Which of 12 crystals of space group P4/mmm has a longitudinal speed of sound of 5.459 km/s, within 0.100 km/s? The longitudinal speed of sound is calculated for one candidate at a time with SevenNet-l3i5 in SevenNet.

The table lists the mean nearest-neighbour distance of every candidate, taken from earlier calculations.

```json
[
  {"candidate": "Cs2HgPbF6", "mean nearest-neighbour distance (Å)": 2.542},
  {"candidate": "Fe2Ni5Pt", "mean nearest-neighbour distance (Å)": 2.508},
  {"candidate": "SrZrAl2O6", "mean nearest-neighbour distance (Å)": 2.000},
  {"candidate": "KLaSn2O6", "mean nearest-neighbour distance (Å)": 2.208},
  {"candidate": "Sr2CaHf3O9", "mean nearest-neighbour distance (Å)": 2.230},
  {"candidate": "Ba3ZrNb2O9", "mean nearest-neighbour distance (Å)": 2.255},
  {"candidate": "TiInP2", "mean nearest-neighbour distance (Å)": 2.619},
  {"candidate": "SnPb3Te3S", "mean nearest-neighbour distance (Å)": 3.106},
  {"candidate": "Sr2Ti2O5", "mean nearest-neighbour distance (Å)": 2.140},
  {"candidate": "RbKBr2", "mean nearest-neighbour distance (Å)": 3.555},
  {"candidate": "BaHf2PbO6", "mean nearest-neighbour distance (Å)": 2.257},
  {"candidate": "CsLaBi2O7", "mean nearest-neighbour distance (Å)": 2.264}
]
```

Previous work on crystals of space group P4/mmm shows that their mean nearest-neighbour distances and longitudinal speeds of sound mostly move in opposite directions, which guides the selection.

1. We begin with SrZrAl2O6. Its longitudinal speed of sound comes out as 7.996 km/s.
2. Since the value exceeds the target, TiInP2 follows, with a larger mean nearest-neighbour distance of 2.619 Å. It yields 5.387 km/s.

This result lies within the tolerance, which identifies the crystal being searched for.